**Crystals that contain aluminium: search for a prescribed maximum zone-centre phonon frequency without LO shift**

The aim is to identify which of 11 crystals that contain aluminium has a maximum zone-centre phonon frequency without LO shift of 433 cm⁻¹, within 20 cm⁻¹. The maximum zone-centre phonon frequency without LO shift is calculated for one candidate at a time, using SG4 in VASP. Earlier calculations provide the volume per atom for every candidate, as summarised in the following table.

| candidate | structure | volume per atom (Å³) |
|---|---|---|
| Al2SbAs | R3m | 25.8 |
| LaAlO3 | R-3c | 10.7 |
| Al4GaAs3N2 | I-4m2 | 17.0 |
| AlTlAsP | R3m | 24.7 |
| AlAgO2 | R-3m | 10.9 |
| AlGa | Cmcm | 17.9 |
| Sc2AlGa | P4/mmm | 18.5 |
| AlSb | Cmcm | 22.4 |
| AlAgSeS | I2_12_12_1 | 22.2 |
| AlP | P6_3/mmc | 19.2 |
| Al4GaAs3P2 | I-4m2 | 21.7 |

In earlier results for crystals that contain aluminium, those with a larger volume per atom have mostly shown a lower maximum zone-centre phonon frequency without LO shift. The search makes use of this relation when selecting candidates.

For AlP, the first crystal considered, the calculation gives 460 cm⁻¹. This is too high, so a crystal with a larger volume per atom is chosen next: Al4GaAs3P2, with a volume per atom of 21.7 Å³. It gives 429 cm⁻¹. The value agrees with the target of 433 cm⁻¹ within the tolerance, so this crystal is the one being looked for.